### Screening crystals that contain arsenic by effective hole mass

Which of 9 crystals that contain arsenic has an effective hole mass of 0.946 mₑ, within 0.020 mₑ? Effective hole mass is calculated one candidate at a time with r2SCAN in VASP. Band gap for each candidate, from earlier calculations:

| candidate | structure | band gap (eV) |
|---|---|---|
| AlGa3InSbAs4 | Cm | 0.55 |
| Li2ScAsS4 | C2/m | 1.81 |
| Ba2BiAsO6 | Fm-3m | 2.00 |
| Al2GaIn3As6 | Pm | 0.72 |
| Al3Sb2As | Imm2 | 1.33 |
| Sr2Ca2As2O | I4/mmm | 1.62 |
| ZnAl4As4S | R3m | 1.82 |
| TaBi2AsO8 | P2/c | 3.85 |
| AlGa2In2AsP4 | Cm | 1.54 |

Among crystals that contain arsenic, a larger band gap has mostly gone with a larger effective hole mass in earlier results. The choice follows this. Start with AlGa3InSbAs4. Its effective hole mass is 0.114 mₑ. That is too low, so the next candidate has a larger band gap: TaBi2AsO8, with 3.85 eV. It gives 0.958 mₑ. That meets the target. The search ends with this crystal after two runs.